At which biaxial strain in the (001) plane does BaSrCa2Ti4O12 (I4/mmm) have a minimum direct gap of 2.295 eV, within 0.005 eV? The calculations below, done with r2SCAN in the unnamed code, answer this. The available settings for runs are 0, +1, +2 and +3 %, and no others.

I started at +1 %, which gives 2.273 eV.
Too low. One point does not tell which way to move, so the next run is at +3 % and gives 2.186 eV.
The last step increased the distance to the target. At 0 %, on the other side, the result is 2.295 eV.
The result is within the tolerance. The search is finished after three runs.